Search among 10 crystals of space group P-4m2 for a Debye temperature of 573.60 K, tolerance 20.00 K. Method: r2SCAN+D3(BJ) in VASP, one candidate per run. Earlier calculations give the mean nearest-neighbour distance of each candidate:

```
candidate	mean nearest-neighbour distance (Å)
HgCdSe2	2.650
Ga2AsP	2.383
HgCdTe2	2.825
InBN2	1.779
Ga2SbAs	2.517
Cd2TeS	2.631
B2SbAs	2.139
In2SbAs	2.701
Al2SbAs	2.525
CdSnAs2	2.624
```

In earlier results for crystals of space group P-4m2, mean nearest-neighbour distance and Debye temperature mostly move in opposite directions. A larger mean nearest-neighbour distance points to a lower Debye temperature. The next candidate is picked on that basis.

1. We start with Cd2TeS. Result: 178.21 K.
2. Too low. Next is a crystal with a smaller mean nearest-neighbour distance: InBN2, at 1.779 Å. It gives 654.83 K.
3. Too high, so we look for a larger mean nearest-neighbour distance. B2SbAs has 2.139 Å. It gives 570.98 K.

That matches the target of 573.60 K. This is the crystal sought.